The target is a change in volume per atom of -5.21 % for Ag3Au7Sn2Bi3 (P3m1), with a tolerance of 0.20 %. The setting varied is pressure, and each point is calculated with PET-OMat-S in UPET. Only 1.5, 3, 4.5 and 6 GPa can be used as settings for the runs.

A first calculation at 3 GPa returns -3.74 %. The result is above the target. A run at 1.5 GPa shows which way to move, giving -2.00 %. By a linear estimate, the target lies at about 4.3 GPa. The next run uses 4.5 GPa, the nearest available, and gives -5.30 %. That matches the target of -5.21 % within the tolerance, and the search stops here.

For reference, the full sequence of runs is tabulated below.

\begin{tabular}{lr}
\hline
pressure (GPa) & change in volume (\%) \\
\hline
3 & -3.74 \\
1.5 & -2.00 \\
4.5 & -5.30 \\
\hline
\end{tabular}